## Among crystals that contain tungsten, one crystal with the wanted density

Calculations with optB86b-vdW in VASP are made for one candidate after another, to find which of 13 crystals that contain tungsten has a density of 9.121 g/cm³ within 0.400 g/cm³.

The following table lists the mean atomic mass of each candidate, which is already known.

```
candidate         mean atomic mass (u)
WTeS (P-6m2)                     114.5
TiCu2W (Pmm2)                     89.7
NbAl6W (P4/mmm)                   54.8
AlFe2W (I4/mmm)                   80.6
Hf2WC3 (I4/mmm)                   96.1
CoW2 (Fmmm)                      142.2
RbWAs2F (P4/mmm)                  87.6
WMoS4 (P-3m1)                     68.0
Al5RhW2 (P4/mmm)                  75.7
Ti4AlW2Sn (R-3m)                  88.1
Ta2W3 (R-3m)                     182.7
WS2 (R3m)                         82.7
WMoTe2S2 (P3m1)                   99.9
```

Earlier results for crystals that contain tungsten show that those with a higher mean atomic mass mostly have a higher density. This guides the choice of candidates.

The calculation for Al5RhW2, the first candidate, gives a density of 8.421 g/cm³.

As the value is below the target, WS2 is tried next, having a higher mean atomic mass (82.7 u). It yields 7.635 g/cm³.

Contrary to expectation, the result for WS2 moved away from the target. This shows that the mean atomic mass alone is not decisive. The search proceeds. Since the result is too low, WMoTe2S2 is chosen next for its higher mean atomic mass of 99.9 u. The result is 7.723 g/cm³.

The value lies below the target. The next candidate has a higher mean atomic mass: WTeS, at 114.5 u, which gives 8.884 g/cm³.

This crystal is the one sought, and the search ends here.